Among 13 crystals of space group I-4m2, we look for a formation energy of -0.532 eV/atom, give or take 0.100 eV/atom. The candidates are calculated one after another using MACE-MPA-0 in MACE.

For each candidate, the volume per atom is known from earlier calculations and appears below.

```
candidate   volume per atom (Å³)
Ga2AgAsSe2                25.258
LaNbSiGeO8                12.814
ZrCoNiSi2                 13.636
Al4GaP5                   20.736
RbAlH4                    17.176
Cu3Pd3Sb2                 15.673
ZrNbGe2O8                 11.864
TiSnO4                    13.037
Ag3Pd3Sb2                 18.142
SmGa3Ag                   19.904
YAl2InN4                  11.533
Si8Ge3C5                  13.927
SnPb                      30.774
```

For crystals of space group I-4m2, earlier results suggest a simple guide: a larger volume per atom usually comes with a higher formation energy.

1. Our first calculation is for TiSnO4, and it gives a formation energy of -2.439 eV/atom.
2. That is too low, so the next candidate should have a larger volume per atom: Ga2AgAsSe2, with 25.258 Å³. It gives -0.402 eV/atom.
3. That is too high, so the next candidate should have a smaller volume per atom: Al4GaP5, with 20.736 Å³. It gives -0.592 eV/atom.

That lies close enough to -0.532 eV/atom, so this is the crystal the search was meant to find.